At which thickness of a film with (110) faces does the band gap of Ca3BN3 (P4/mmm) reach 1.888 eV within 0.008 eV? Determined by calculations with HSE06@PBE in GPAW 26.7.0. Structures were relaxed beforehand with PBE. Of all settings, only 5.1, 7.6, 10.1 and 12.6 Å can be used for runs.

Run 1 at 12.6 Å: 1.728 eV. 7.6 Å is tried next, as the first run, made at the outermost setting, came out too low and left settings on one side only. Result: 1.857 eV. Moving further the same way, to 5.1 Å, gives 1.889 eV. The search is complete after three runs, as this result lies within tolerance.

Runs in chronological order:

```
thickness (Å)  band gap (eV)
12.6                   1.728
7.6                    1.857
5.1                    1.889
```